Screening crystals that contain sodium for a crystal with a given effective electron mass

We screen 14 crystals that contain sodium for an effective electron mass of 0.295 mₑ, allowing 0.020 mₑ, with sequential PBEsol calculations in Quantum ESPRESSO.

Earlier calculations provide the band gap of each candidate, listed in the following table.

```
candidate,structure,band gap (eV)
NaScO2,I4_1/amd,3.53
Na3LiH4,Pm-3m,3.39
NaLi2P,Heusler,1.35
Na2GaH4ClO4,P4/nmm,4.12
Na6S5O,P31m,0.86
NaGaSiGeO6,C2,3.55
NaAgBr2,P4/mmm,0.80
NaGaH4,P4_2/nmc,3.80
Na2LiCuS2,P-6m2,0.60
NaLiTa2O6,Pmm2,2.20
NaAuCl4,P2_1/c,1.37
Na2Se3,Cmc2_1,0.49
Na2ScH4ClO4,P4/nmm,4.48
NaYF4,R-3m,6.77
```

Earlier results for crystals that contain sodium show that those with a larger band gap mostly have a larger effective electron mass, and this guides the choice of candidates. NaLiTa2O6 comes first, with a calculated effective electron mass of 0.465 mₑ. Since the result is too high, the next candidate has a smaller band gap. Na2Se3 (0.49 eV) gives 0.309 mₑ. This crystal fulfils the criterion, which concludes the search.